Our task is to find, among 11 crystals that contain germanium, a crystal whose density of states near the Fermi level is 0.186 states/eV per atom, within 0.007 states/eV per atom. Each candidate is calculated in turn with PBE+D3(BJ), using CP2K. The crystal structures used here had been relaxed beforehand with PBEsol. We start from the mean atomic mass of the candidates, known in advance and given in the following table.

<table>
<tr><th>candidate</th><th>mean atomic mass (u)</th></tr>
<tr><td>Si5GeC2 (R3m)</td><td>29.6</td></tr>
<tr><td>Ge2Sn (C2/m)</td><td>88.0</td></tr>
<tr><td>Si2GeC (P3m1)</td><td>35.2</td></tr>
<tr><td>Si2Ge3C (Imm2)</td><td>47.7</td></tr>
<tr><td>Ge3Sn (C2/m)</td><td>84.1</td></tr>
<tr><td>Si4Ge2SnC3 (P3m1)</td><td>41.2</td></tr>
<tr><td>Si2GeSnC2 (P3m1)</td><td>45.3</td></tr>
<tr><td>Ge5Sn (Imm2)</td><td>80.3</td></tr>
<tr><td>Si2Ge2C (R3m)</td><td>42.7</td></tr>
<tr><td>Si2GeC (Pmn2_1)</td><td>35.2</td></tr>
<tr><td>Si2GeC (P6_3mc)</td><td>35.2</td></tr>
</table>

For crystals that contain germanium, earlier results suggest that mean atomic mass and density of states near the Fermi level mostly move in opposite directions. A candidate with a higher mean atomic mass is therefore likely to have a lower density of states near the Fermi level, and we choose accordingly. We begin with Si2Ge2C, for which the calculation gives 0.141 states/eV per atom. Too low, then, and so the next candidate should have a lower mean atomic mass. We take Si2GeC (P3m1) (35.2 u) and find 0.186 states/eV per atom. This value is within the tolerance, so this crystal is the one we wanted.